Which of 9 crystals that contain germanium has a density of 5.39 g/cm³, within 0.20 g/cm³? Candidates are calculated one at a time with LAK in VASP. Each candidate is listed below with its known mean atomic mass.

| candidate | mean atomic mass (u) |
|---|---|
| MgGeN2 (R3m) | 31.2 |
| CoPdSiGe (P4mm) | 66.5 |
| GeSb2S4 (R-3m) | 63.5 |
| WMoSi2Ge2 (Cmmm) | 80.2 |
| GeO2 (P3_221) | 34.9 |
| GeSn3O8 (P2) | 46.4 |
| Li2GeTeO6 (R3) | 31.0 |
| Pt2Ge (I4/mmm) | 154.3 |
| ZrHfGe2O6 (Pmm2) | 51.1 |

For crystals that contain germanium, earlier results indicate that the density is mostly higher when the mean atomic mass is higher. This rule guided the next choice.

For the first candidate, GeSn3O8, the result is 6.80 g/cm³. Because the result is too high, Li2GeTeO6 is calculated next, as its mean atomic mass of 31.0 u is lower. It gives 5.40 g/cm³. This is the crystal being searched for, and the search ends after two runs.